**Tuning the volume per atom of Na6MnCl8 (Fm-3m) by strain along [110] under uniaxial stress**

Task: find the strain along [110] under uniaxial stress at which the volume per atom of Na6MnCl8 (Fm-3m) reaches 24.577 Å³, within 0.040 Å³. Calculations with MACE-MPA-0 in MACE 0.3.16. Runs are available only at -3, -1.5, 0, +1.5 and +3 %.

First run at 0 % gives 24.401 Å³. Because stretching a crystal usually gives it more volume, a value that is too low calls for a step toward +1.5 %. Run at +1.5 %: 24.579 Å³. That meets the tolerance. No further runs needed.